This entry follows a search among 12 crystals of two elements for a minimum direct gap of 4.92 eV, to within 0.20 eV. Each candidate was calculated in turn with WC in Elk. Be aware that the structures were not relaxed with the same method. The relaxation was done earlier with r2SCAN.

The mean atomic mass of every candidate is already known and is listed below.

```
candidate    structure  mean atomic mass (u)
NaCl         rock salt                    29
PbTe          P6_3/mmc                   167
HfO2          fluorite                    70
ZnSe          wurtzite                    72
SnO2            rutile                    50
TiO2          P4_2/nmc                    27
SbO2              C2/c                    51
MgTe         NiAs type                    76
SnTe          P6_3/mmc                   123
GaP        zinc blende                    50
NaF          rock salt                    21
HfO2          P4_2/nmc                    70
```

Earlier results for crystals of two elements show that those with a higher mean atomic mass mostly have a smaller minimum direct gap. This guides the choice of the next candidate.

1. The first candidate is HfO2 (P4_2/nmc), whose minimum direct gap comes out at 4.66 eV.
2. The result lies below the target. We therefore moved to a lower mean atomic mass and tried SbO2 (51 u), which gives 2.36 eV.
3. Contrary to the rule of thumb, SbO2 took the value further from the target. The mean atomic mass is evidently not the only factor, so the search carries on. Since the value is too low, the next candidate should have a lower mean atomic mass. That is NaF, at 21 u, and it yields 6.43 eV.
4. A linear estimate from the last two results points to a mean atomic mass near 32 u. The closest remaining candidate is NaCl, at 29 u, which yields 5.06 eV.

The search is finished: this is the crystal that was sought, found after four runs.